**Pressure needed for a chosen Fermi velocity in NbRuN2 (P4/mmm)**

Goal: find the pressure that gives NbRuN2 (P4/mmm) a Fermi velocity of 4.09 ×10⁵ m/s, to within 0.01 ×10⁵ m/s. Each run is a PBE calculation in the unnamed code. We can only run the calculations at 0, 3, 6, 9 and 12 GPa.

We start at 0 GPa. The result is 3.99 ×10⁵ m/s. The first run used an end setting and gave a value that was too low. Only settings on one side remain. The next is 3 GPa, which gives 4.04 ×10⁵ m/s. A linear estimate from the last two runs points to about 6.0 GPa. We run the nearest setting, 6 GPa, and get 4.09 ×10⁵ m/s. This is within the tolerance, so the search ends.